Matching a specified density among crystals that contain copper

This search determines which of 10 crystals that contain copper reaches a density of 16.15 g/cm³ within 0.20 g/cm³. The density is obtained with MACE-MPA-0 in MACE 0.3.16, for one candidate per run. The mean atomic mass of each candidate is already known and is listed below.

```
candidate,structure,mean atomic mass (u)
CuAgGeSe3,Cm,80.2
Zn2Cu4GeSnSe8,Amm2,75.5
Al8Cu3Rh,C2,42.5
Al8CoNiCu4Pt2,Fmm2,61.1
Al4CoCu,P4/mmm,38.4
CuAg2Sn,Heusler,99.5
CuAu3,Cmmm,163.6
AlCuRu2,Pmm2,73.2
CoNi2Cu4Pt,P4/mmm,78.2
Sc2CuO4,I4/mmm,31.1
```

Selection rule, valid for crystals that contain copper: a higher mean atomic mass mostly indicates a higher density, according to earlier results. For CoNi2Cu4Pt, the first crystal calculated, the density comes out as 10.70 g/cm³. The value is too low. CuAu3, with its higher mean atomic mass of 163.6 u, is calculated next and yields 16.16 g/cm³. The result agrees with the target of 16.15 g/cm³ within the tolerance. This crystal is therefore the one sought, found after two runs.